Out of 11 crystals that contain titanium, I looked for one with a formation energy of −1.70 eV/atom, within 0.10 eV/atom. Each candidate was calculated in turn using MACE-MPA-0 in MACE 0.3.16.

The following table shows the mean nearest-neighbour distance of each candidate, which was obtained in earlier calculations.

| candidate | structure | mean nearest-neighbour distance (Å) |
|---|---|---|
| Mg2HfTiO6 | Fm-3m | 2.1120 |
| Ti4AlInN2 | P-6m2 | 2.2936 |
| Zr2Hf2TiN5 | R-3m | 2.2422 |
| Ti2Nb2C3N | I4/mmm | 2.1808 |
| TiNb2CN2 | P-3m1 | 2.1639 |
| Ti2Al5Ru | P4/mmm | 2.6988 |
| ZrTi2MoSi4 | C2/m | 2.5165 |
| LaYTi2O6 | P-3m1 | 2.0526 |
| TiAlRu2 | Heusler | 2.6454 |
| MgTiB2O6 | R-3 | 1.5230 |
| ZrHf2TiO8 | Pm | 2.0255 |

Previous results indicate that, for crystals that contain titanium, those with a larger mean nearest-neighbour distance tend to have a higher formation energy as well. I used this to select the candidates. The first candidate is Ti2Al5Ru, and its formation energy comes out as −0.38 eV/atom. The value is above the target, so the next candidate has a smaller mean nearest-neighbour distance. This is Ti4AlInN2 (2.2936 Å), which gives −1.15 eV/atom. Based on a straight line through the last two results, the mean nearest-neighbour distance needed is about 2.0042 Å. The closest remaining candidate is ZrHf2TiO8 (2.0255 Å), giving −3.49 eV/atom. A linear estimate based on the last two results suggests a mean nearest-neighbour distance of about 2.2306 Å. Of the remaining crystals, Zr2Hf2TiN5 (2.2422 Å) lies nearest to this, and its result is −1.77 eV/atom. Since this is within the tolerance, the search ended here with the crystal that was being looked for, having needed four runs.